Goal: find which of 10 bismuth-doped crystals comes to a change in volume per atom of 0.57 %, within 0.10 %. I ran PBEsol in VASP, one candidate after another.

The distance to the site's neighbours of each candidate is already known from earlier calculations, and I list it in the table below.

| candidate | crystal structure | defect | mean distance to neighbours (Å) |
|---|---|---|---|
| SiS2 | P2_1/c | Bi-doped, cell of 36 atoms | 2.6170 |
| SrAgSF | P4/nmm | Bi-doped, cell of 32 atoms | 2.6719 |
| GeSn2Te2Se | P3m1 | Bi-doped, cell of 24 atoms | 3.1694 |
| K2CdSe2O6 | R-3m | Bi-doped, cell of 44 atoms | 2.0091 |
| Au2Pb | cubic Laves | Bi-doped, cell of 24 atoms | 3.3260 |
| SrAg4Sb2 | R-3m | Bi-doped, cell of 28 atoms | 3.1026 |
| Zn3CdSeS3 | R3m | Bi-doped, cell of 32 atoms | 2.7707 |
| Se | P3_221 | Bi-doped, +1.6% biaxial strain in the (0001) plane, cell of 27 atoms | 2.7497 |
| CdSnP2 | I-42d | Bi-doped, cell of 32 atoms | 2.6798 |
| SnSiO4 | P2_1 | Bi-doped, cell of 24 atoms | 2.2033 |

Among bismuth-doped crystals, a larger distance to the site's neighbours has mostly gone with a smaller change in volume per atom in earlier results, so I let that guide which candidate to try.

For Bi-doped CdSnP2, the first one I calculated, the change in volume per atom is 1.42 %. Too high. I moved to Bi-doped SrAg4Sb2, whose distance to the site's neighbours is larger at 3.1026 Å, and got 0.60 %. That matches the target of 0.57 % within the tolerance, so this crystal is the one, found after two runs.